Among 12 crystals that contain oxygen, one with a refractive index of 2.618, within 0.030, is sought. The refractive index is obtained with PBEsol in VASP 6.6.1, one candidate per run.

The band gap of each candidate is known from earlier calculations and is listed below.

```
candidate          structure  band gap (eV)
HfGeO3      cubic perovskite            1.5
ZrTiSn2O6               I4mm            1.4
BaSr2Ti3O9             P-3m1            1.8
KClO3                    R3m            5.0
Li8TeO3                Pm-3m            1.6
Si2GeSnO8               Cmm2            2.4
MgP2O6              P4_2/mnm            2.6
KScO2               I4_1/amd            2.6
LaYO3                 P2_1/m            3.9
ZnGeO2                Pmc2_1            2.1
ZrTiGe2O8               C222            2.8
LaPb2PO6               Fm-3m            2.0
```

The candidates are crystals that contain oxygen. For such crystals that contain oxygen, earlier results link a larger band gap with a lower refractive index in most cases. The choice relies on this link. The first candidate is ZnGeO2, with a refractive index of 2.124. Since the value is below the target, a crystal with a smaller band gap is chosen next. This is ZrTiSn2O6 (1.4 eV), which gives 2.625. The value falls inside the tolerance. This is the crystal the search was for.